## Finding a target band gap among crystals of space group R3m that contain selenium

Among 8 crystals of space group R3m that contain selenium, we look for a band gap of 0.37 eV, within 0.02 eV. Calculations with LDA in CP2K 2026.2 test the candidates one after another. Each crystal structure was first relaxed with PBE+D3(BJ), then used in these calculations. We already have the mean atomic mass for all candidates:

```
candidate    mean atomic mass (u)
AlSbTeSe2                      87
GaSbTeSe2                      95
InSbTeSe2                     104
Sc2Te2Se                       85
MnBi2Te2Se2                   127
MoSeS                          69
Mo2SeS3                        61
ScSb3Te2Se4                    98
```

A rule from earlier results applies to crystals of space group R3m that contain selenium. Those with a higher mean atomic mass mostly have a smaller band gap. So the mean atomic mass guides the choice.

1. Candidate one is MoSeS. Its calculated band gap is 0.62 eV.
2. The value is above the target. Next is GaSbTeSe2, with a higher mean atomic mass of 95 u. It gives 0.00 eV.
3. Draw a straight line through the last two results. It reaches the target near a mean atomic mass of 79 u. The closest remaining candidate is Sc2Te2Se (85 u), which gives 0.37 eV.

Close enough. This is the crystal with a result near 0.37 eV, and no more candidates are needed.